The aim is to find, among 12 crystals of four elements, one with a band gap of 2.316 eV (tolerance 0.100 eV). Each candidate is calculated in turn with PBEsol0 in VASP. Before these calculations, all crystal structures were relaxed with PBEsol. Mean atomic mass is available for all candidates beforehand:

```json
[
  {"candidate": "Zn2InCuSe4 (I-42m)", "mean atomic mass (u)": 78},
  {"candidate": "Sc2CdSnO6 (P-6m2)", "mean atomic mass (u)": 42},
  {"candidate": "Sb4Se3SI4 (Pm)", "mean atomic mass (u)": 105},
  {"candidate": "Zn3HgTe3Se (R3m)", "mean atomic mass (u)": 107},
  {"candidate": "Sr2ZrTiO6 (Fm-3m)", "mean atomic mass (u)": 41},
  {"candidate": "Zr2HfTiO8 (C222)", "mean atomic mass (u)": 45},
  {"candidate": "Bi4TeSeO4 (Cmmm)", "mean atomic mass (u)": 111},
  {"candidate": "ScAlInN3 (P3m1)", "mean atomic mass (u)": 38},
  {"candidate": "GaInBi2O6 (P-6m2)", "mean atomic mass (u)": 70},
  {"candidate": "Zr2HfSn3N8 (C2/m)", "mean atomic mass (u)": 59},
  {"candidate": "Mg3ZnSe2S2 (Fmm2)", "mean atomic mass (u)": 45},
  {"candidate": "Mg2Zn2SeS3 (P3m1)", "mean atomic mass (u)": 44}
]
```

The choice is guided by earlier results for crystals of four elements, where a higher mean atomic mass mostly came with a smaller band gap.

The first run, for Zr2HfTiO8, gives 5.304 eV. Too high. Moving to a higher mean atomic mass, I ran Sb4Se3SI4 (mean atomic mass 105 u) and got 2.279 eV. That is close enough to 2.316 eV to be within the tolerance, so this crystal is the one sought.